This search finds the biaxial strain in the (001) plane for which TiO2 (I4_1/amd) reaches a minimum direct gap of 2.311 eV, with a tolerance of 0.010 eV. Runs use PBE in CP2K. The available settings are limited to -1.2, 0, +1.2 and +2.4 %. No other values can be run.

The search begins at 0 %, with a result of 2.371 eV.

The result exceeds the target. A second run at -1.2 %, to find the direction, gives 2.456 eV.

A straight line through the last two runs reaches the target near +0.8 %. The nearest available setting, +1.2 %, gives 2.305 eV.

The result lies within the tolerance, and no further runs are needed.